**Selecting among crystals that contain oxygen by band gap**

Which of 12 crystals that contain oxygen has a band gap of 4.418 eV, within 0.200 eV? To answer this, the band gap is calculated for one candidate at a time with PBEsol+D3 in GPAW 26.7.0. Each structure had first been relaxed with r2SCAN.

Known values of mean atomic mass for the candidates are as follows.

| candidate | mean atomic mass (u) |
|---|---|
| AlGa2InO6 (R3) | 37.72 |
| Sr2MgPb2O7 (P-42_1m) | 60.49 |
| AlGaO3 (R32) | 28.94 |
| Sr2MgGe2O7 (P-42_1m) | 38.07 |
| CuO (rock salt) | 39.77 |
| MgCdSiGeO6 (R3) | 33.34 |
| Al2GaInO6 (R3) | 33.45 |
| MgSiO3 (R-3) | 20.08 |
| Sr2MgSn2O7 (P-42_1m) | 45.75 |
| SnO2 (I4_1/amd) | 50.24 |
| Sr4Sb2O (I4/mmm) | 87.14 |
| BaGeO3 (cubic perovskite) | 51.59 |

For crystals that contain oxygen, previous results indicate that the mean atomic mass and the band gap tend to move in opposite directions, a higher mean atomic mass mostly accompanying a smaller band gap. The next candidate is chosen with this in mind.

First, CuO is calculated, giving a band gap of 0.000 eV.

The result is below the target, which points to a crystal with a lower mean atomic mass. MgSiO3, whose mean atomic mass is 20.08 u, gives 6.038 eV.

A linear estimate from the last two results places the target at a mean atomic mass of about 25.36 u. The nearest remaining candidate is AlGaO3, at 28.94 u, which yields 4.099 eV.

Summary of the unsuccessful search: according to the rule used and the results to date, the required mean atomic mass lies between 20.08 u and 28.94 u. No candidate left untried falls in that range. Closest value: 4.099 eV, obtained for AlGaO3.